### Finding the pressure that gives ZrTi2VSi4 (Pmm2) the wanted lattice parameter c

Our goal here: a lattice parameter c of 4.5024 Å for ZrTi2VSi4 (Pmm2), within 0.0300 Å, by choosing the right pressure. All runs are done with PBE in the unnamed code. The available settings are 0, 4, 8 and 16 GPa. Nothing in between can be computed.

Our starting point is 0 GPa, with a result of 4.6396 Å. A value that is too high has to be corrected, and because pressure usually shortens the lattice parameters, the correction means going to 4 GPa. That run gives 4.5595 Å.

From the last two runs, a linear estimate puts the target at roughly 6.9 GPa. We run at 8 GPa, as close as we can get, and obtain 4.4875 Å. This value is close enough to the target, and we stop after three runs.